The goal is a band gap of 3.1 eV, to within 0.1 eV, among 12 crystals of space group I-4. Candidates are calculated one after another with PBE+D3(BJ) in GPAW. Structures were relaxed beforehand with PBE.

The candidates and their known mean atomic mass:

| candidate | mean atomic mass (u) |
|---|---|
| Be2SiGeAs4 | 52 |
| Ag2GePbSe4 | 101 |
| Cu2ZnSnSe4 | 78 |
| K2HgSiSe4 | 78 |
| K2CdSiSe4 | 67 |
| LiCdPO4 | 31 |
| Al2GaBN4 | 24 |
| Cu2GePbSe4 | 90 |
| Au2GePbSe4 | 124 |
| BAsO4 | 25 |
| AlGaCdS4 | 48 |
| BeCdSn2P4 | 60 |

Among crystals of space group I-4, a higher mean atomic mass has mostly gone with a smaller band gap in earlier results, and the search uses this.

The calculation for Ag2GePbSe4, the first candidate, yields 0.5 eV. The result is below the target. We move to a lower mean atomic mass and take AlGaCdS4 (48 u), which gives 2.3 eV. A straight line through the last two results gives a target mean atomic mass of about 24 u. Al2GaBN4, at 24 u, is the closest one left and yields 3.1 eV. The crystal fits the target 3.1 eV. The search is finished.